The task was to set the pressure so that Zr2HfCN2 (P3m1) had a mean nearest-neighbour distance of 2.2915 Å, within 0.0010 Å. Calculations with MACE-MPA-0 in MACE answered it. The answer had to come from runs at 0, 2, 4, 6 and 8 GPa. Those were the only settings allowed.

The search began at 2 GPa, which gave 2.2866 Å.

So far the result was too low. It is known that pressure usually brings the atoms closer together. That pointed to 0 GPa as the next setting. The run gave 2.2919 Å.

The result was close enough to the target of 2.2915 Å. The search ended after two runs.